Matching a wanted ionisation energy among films with (110) faces

Which of 13 films with (110) faces has an ionisation energy of 8.16 eV, within 0.09 eV? I calculated the ionisation energy with PBEsol in the unnamed code, one candidate at a time. The table below lists the band gap for every candidate, taken from earlier calculations.

\begin{tabular}{lrrr}
\hline
candidate & crystal structure & film & band gap (eV) \\
\hline
AlGaInP3(110) & C222\_1 & 15.9 Å & 0.7 \\
Cs2PtH3F3(110) & Fmm2 & 6.2 Å & 2.7 \\
GaAlN2(110) & – & 8 Å, Al at the surface & 1.0 \\
CuCl(110) & zinc blende & 11.2 Å & 1.5 \\
HfPtSn2Te8(110) & – & 11 Å, Hf at the surface & 0.3 \\
CdTe(110) & zinc blende & 9.2 Å & 1.4 \\
Ba2FeBiO6(110) & Fm-3m & 8.7 Å & 0.3 \\
SrGeF6(110) & Fm-3m & 11.9 Å & 4.9 \\
HfCu2Se3(110) & C2/m & 7.5 Å & 1.0 \\
YSc4InN6(110) & – & 9 Å, In at the surface & 0.4 \\
SiS2(110) & I-42d & 9.7 Å & 2.4 \\
WSiO4(110) & I4\_1md & 4.3 Å & 0.6 \\
SnSeS(110) & – & 8 Å, S at the surface & 0.7 \\
\hline
\end{tabular}

Earlier results offer a useful hint for films with (110) faces. Those with a larger band gap mostly also have a higher ionisation energy, so I chose with that in mind.

The first candidate is CdTe(110), and its ionisation energy comes out as 5.28 eV.

The result is below the target, so I picked Cs2PtH3F3(110), whose band gap is larger at 2.7 eV. It gives 5.44 eV.

Falling short of the target, I turned to a crystal with a larger band gap, SrGeF6(110) at 4.9 eV. It gives 8.18 eV.

That meets the target of 8.16 eV, so this crystal is the one.